Which of the films that contain oxygen has the band gap we want?

Among 8 films that contain oxygen, the aim is one with a band gap of 2.5 eV, give or take 0.2 eV. The band gap is calculated with r2SCAN in VASP for one candidate after another. As a starting point, here is the mean nearest-neighbour distance of each candidate from earlier calculations.

```
candidate,crystal structure,film,mean nearest-neighbour distance (Å)
GeO2(0001),P3_221,7.6 Å,1.753
CaSO4(001),Cmcm,14.0 Å,1.617
Si2N2O(010),Cmc2_1,8.3 Å,1.641
Ag2O(11-20),CdI2 type,4.6 Å,2.250
HfNbNO3(100),P2_1,14.9 Å,1.987
SiO2(100),rutile,8.4 Å,1.728
Bi2SeO2(101),I4/mmm,3.7 Å,2.275
LaCuSO(100),P4/nmm,3.9 Å,2.280
```

Previous results offer a hint for films that contain oxygen: where the mean nearest-neighbour distance is larger, the band gap is mostly smaller. Starting with Si2N2O(010), the calculation gives 3.6 eV. Too high, then. Next is GeO2(0001), whose mean nearest-neighbour distance of 1.753 Å is larger, and it yields 3.4 eV. Joining the last two results with a straight line points to a mean nearest-neighbour distance of roughly 2.257 Å. That makes Ag2O(11-20), with 2.250 Å, the next choice. It returns 0.0 eV. Since the value is below the target, HfNbNO3(100) follows, its mean nearest-neighbour distance of 1.987 Å being smaller. It returns 2.9 eV. After four runs, the search ends without a match. Judging by the results so far and the rule that steered the search, the crystal being sought should have a mean nearest-neighbour distance between 1.987 Å and 2.250 Å, yet none of the untried candidates falls in that range. The nearest result came from HfNbNO3(100), at 2.9 eV.